The question was which of these 15 crystals that contain tungsten has a formation energy of -2.16 eV/atom, give or take 0.09 eV/atom. I ran the candidates one by one with PBEsol in VASP.

The table lists the mean nearest-neighbour distance of every candidate. These values come from earlier calculations.

| candidate | structure | mean nearest-neighbour distance (Å) |
|---|---|---|
| TaW2MoP4 | Cm | 2.45 |
| Ti4TaW3C4 | Cm | 2.09 |
| WSi2 | Fddd | 2.58 |
| WMoS2O2 | Cmmm | 2.12 |
| WMoO6 | Imma | 1.82 |
| TaWMo2As6 | Cm | 2.53 |
| CoPtW6 | Pm-3 | 2.52 |
| ZrAg2WO6 | R-3 | 2.03 |
| TiAlW4 | Cmme | 2.70 |
| Co2W | P-3m1 | 2.50 |
| NbW3O8 | Cmmm | 1.99 |
| Al5CoW2 | P4/mmm | 2.64 |
| ZrTa4W3C8 | R3m | 2.20 |
| Ti2W2Si3Ge | Pmm2 | 2.60 |
| Mn2AlW | Heusler | 2.53 |

Among crystals that contain tungsten, a larger mean nearest-neighbour distance mostly goes with a higher formation energy. That guides the choice here.

Co2W came first, with a result of 0.30 eV/atom.

That is too high, so I picked a crystal with a smaller mean nearest-neighbour distance: WMoO6, at 1.82 Å. It gave -2.10 eV/atom.

That matches -2.16 eV/atom within the tolerance. This is the one. It took two runs.